# Screening films with (10-10) faces for a chosen surface energy

Aim of this series: pick out, from 14 films with (10-10) faces, a crystal with a surface energy of 2.071 J/m² within 0.090 J/m², calculating one candidate at a time with PBE in Quantum ESPRESSO 7.5. Values of mean nearest-neighbour distance from earlier calculations, one per candidate:

| candidate | crystal structure | film | mean nearest-neighbour distance (Å) |
|---|---|---|---|
| Sc2InN3(10-10) | P-3m1 | 11.2 Å | 2.14 |
| K5AuSb2(10-10) | R-3m | 6.9 Å | 3.12 |
| Pd6SiGe2(10-10) | P-62m | 17.4 Å | 2.51 |
| Al3Pt2(10-10) | P-3m1 | 11.0 Å | 2.50 |
| ZrHf(10-10) | R-3m | 3.7 Å | 2.95 |
| Ta2NbN3(10-10) | P-62m | 13.3 Å | 2.18 |
| Al3Cu2(10-10) | P-3m1 | 10.8 Å | 2.48 |
| CsCdBr3(10-10) | P6_3/mmc | 20.5 Å | 3.02 |
| CdS(10-10) | wurtzite | 10.9 Å | 2.51 |
| InCuO2(10-10) | R-3m | 6.8 Å | 1.89 |
| Pb3Te2S(10-10) | P-3m1 | 3.9 Å | 2.92 |
| ScInN2(10-10) | R-3m | 4.7 Å | 2.09 |
| Hf2S(10-10) | P6_3/mmc | 11.7 Å | 2.59 |
| Ti2O(10-10) | CdI2 type | 7.7 Å | 2.06 |

For films with (10-10) faces, earlier results showed mean nearest-neighbour distance and surface energy moving in opposite directions: where the mean nearest-neighbour distance was larger, the surface energy was mostly lower. The candidates were chosen accordingly. Started with Ta2NbN3(10-10), which gave 3.109 J/m². Too high, so a crystal with a larger mean nearest-neighbour distance was taken next: Hf2S(10-10) (mean nearest-neighbour distance 2.59 Å). It gave 2.038 J/m². That matched the target of 2.071 J/m² within the tolerance, and the search among crystals stopped here.